**Finding the strain along a shortest lattice vector under uniaxial stress that gives SnS2 (single layer) the wanted mean nearest-neighbour distance**

Let's find, for SnS2 (single layer), the strain along a shortest lattice vector under uniaxial stress at which the mean nearest-neighbour distance is 2.564 Å, allowing 0.001 Å either way. The calculations are done with PBEsol in the unnamed code. Here the choice is fixed in advance: a run is possible at 0, +1, +2 and +4 % and at no other setting.

The first run, at +4 %, gives 2.544 Å.

Because the first run used an extreme setting and undershot, every remaining candidate lies on the same side. Next up is +1 %, and it comes out at 2.564 Å.

Close enough to 2.564 Å, and the search ends after two runs.